Which of the crystals that contain aluminium has the wanted Debye temperature

We search 13 crystals that contain aluminium for one with a Debye temperature of 190.2 K, within 10.0 K. Each candidate is calculated separately with PET-OMat-S in UPET 0.3.1. Each candidate's mean atomic mass is given here:

| candidate | mean atomic mass (u) |
|---|---|
| Mn4Al3 (I4/mmm) | 43.0 |
| YScAlGaN4 (Pm) | 35.8 |
| Li2AlGaTe4 (I-4) | 77.6 |
| AlGa2In2P5 (Imm2) | 55.1 |
| AlIn2N3 (I-4m2) | 49.8 |
| Al4As3P (Pmm2) | 45.5 |
| AlInCdTe2S2 (C2) | 81.9 |
| Al2GaSbP2 (Cm) | 51.2 |
| AlRh (R-3m) | 64.9 |
| YAlIn2N4 (Cm) | 50.2 |
| MnAl2Ag (P4/mmm) | 54.2 |
| Al3Co (P6_3/mmc) | 35.0 |
| Al3Co (R-3m) | 35.0 |

Earlier results show a trend for crystals that contain aluminium. A higher mean atomic mass usually comes with a lower Debye temperature. We choose candidates with this in mind. The first candidate is Al2GaSbP2. Its Debye temperature comes out as 381.4 K. Too high. Next is Li2AlGaTe4, whose mean atomic mass is higher, at 77.6 u. The result is 192.7 K. This crystal fits, and the search is done after two runs.